The aim was a mean nearest-neighbour distance of 2.5727 Å for GeSn (Pmma), to within 0.0004 Å, by adjusting the strain along [100] under uniaxial stress. The calculations used GFN1-xTB in tblite. The available settings are limited to -1.6, -0.8, 0, +0.8 and +1.6 %, so the answer has to be taken from among these.

At 0 %, the calculation gives 2.5688 Å.

At this point the result is too low. It is known that stretching a crystal usually moves its atoms apart, so the search moves to +1.6 %. This gives 2.5725 Å. This lies within the tolerance, so the search ends here.